Picking one of the crystals that contain tungsten by its density

Here we search 10 crystals that contain tungsten for a density of 12.7 g/cm³. The tolerance is 0.3 g/cm³. We calculate one candidate after the other with PBEsol in VASP 6.6.1. The mean atomic mass is already known for every candidate. Here it is:

<table>
<tr><th>candidate</th><th>mean atomic mass (u)</th></tr>
<tr><td>VWC2 (R-3m)</td><td>65</td></tr>
<tr><td>WC (zinc blende)</td><td>98</td></tr>
<tr><td>W2N (P-3m1)</td><td>127</td></tr>
<tr><td>WF2 (CdI2 type)</td><td>74</td></tr>
<tr><td>WSnO5 (P4/mmm)</td><td>55</td></tr>
<tr><td>W7S16 (P1)</td><td>78</td></tr>
<tr><td>WSe2 (P6_3/mmc)</td><td>114</td></tr>
<tr><td>WS2 (CdI2 type)</td><td>83</td></tr>
<tr><td>NbWMo (Fmm2)</td><td>124</td></tr>
<tr><td>RuW (WC type)</td><td>142</td></tr>
</table>

Earlier results for crystals that contain tungsten show that those with a higher mean atomic mass mostly have a higher density. We use this to guide the choice.

First candidate: RuW. Its density is 16.2 g/cm³. The result is too high. We move to a lower mean atomic mass and take WSe2 (114 u). It gives 9.2 g/cm³. Draw a straight line through the last two results. It reaches the target near a mean atomic mass of 128 u. The closest remaining candidate is W2N (127 u), and it gives 16.0 g/cm³. The linear estimate from the last two results is a mean atomic mass of about 121 u. NbWMo, at 124 u, is the nearest one left. Its result is 12.8 g/cm³. It meets the target within the tolerance. We have found our crystal.